## Finding the share of As replaced by P at which Al3Ga2InAs6 (Cm) reaches a set effective hole mass

I search for the share of As replaced by P that gives Al3Ga2InAs6 (Cm) an effective hole mass of 0.33 mₑ (tolerance 0.01 mₑ), calculating with r2SCAN in the unnamed code. My calculations are restricted to 16.7, 66.7, 83.3 and 100 %, so the answer has to come from those runs.

I start at 16.7 %, which gives 0.26 mₑ.

Result of the first run too low, and that run used the extreme setting at its end of the range. So I can only move one way. 83.3 % gives 0.33 mₑ. That is within the tolerance, so I stop here after two runs.